Here the task is to tune the shear strain between [001] and [010] until the mean nearest-neighbour distance of Zr3Hf2N5 (C2/m) is 2.2097 Å, within 0.0020 Å. The runs are done with PBEsol in VASP. Keep in mind that runs exist for 0, +1.5, +3 and +4.5 % only.

At 0 %, the first calculation gives 2.2419 Å. Our first run sat at the end of the range of settings, and its value came out too high. Only settings on one side remain, so we try +1.5 % next, which gives 2.2341 Å. We are closer now, but still short of the target. Going further to +3 % gives 2.2238 Å. A straight line through the last two runs reaches the target at about +5.1 %. The nearest available setting is +4.5 %, which gives 2.2108 Å. This is within the tolerance, so the search ends here.